# A crystal among crystals of two elements with the target longitudinal speed of sound

To find which of 13 crystals of two elements has a longitudinal speed of sound within 0.300 km/s of 11.680 km/s, I calculated the candidates in turn with PBE+rVV10L, using VASP 6.6.1.

For guidance I used the known mean atomic mass of each candidate, given in this table.

```
candidate    structure  mean atomic mass (u)
CdSe          wurtzite                  95.7
GaSb       zinc blende                  95.7
GaAs       zinc blende                  72.3
GaN        zinc blende                  41.9
TiN          rock salt                  30.9
AlN          rock salt                  20.5
CdS           wurtzite                  72.2
SnSb         rock salt                 120.2
InSb       zinc blende                 118.3
InAs         rock salt                  94.9
InN          rock salt                  64.4
GaP        zinc blende                  50.3
CdTe          wurtzite                 120.0
```

Among crystals of two elements, a higher mean atomic mass has mostly gone with a lower longitudinal speed of sound in earlier results. I let that steer which candidate to try. I began with CdS and found a longitudinal speed of sound of 4.098 km/s. That was too low. I tried TiN next, with a mean atomic mass of 30.9 u, which is lower, and found 10.023 km/s. Too low. Next I took AlN, whose mean atomic mass is lower (20.5 u), and got 11.614 km/s. So this is the crystal I was looking for, and I stopped after three runs.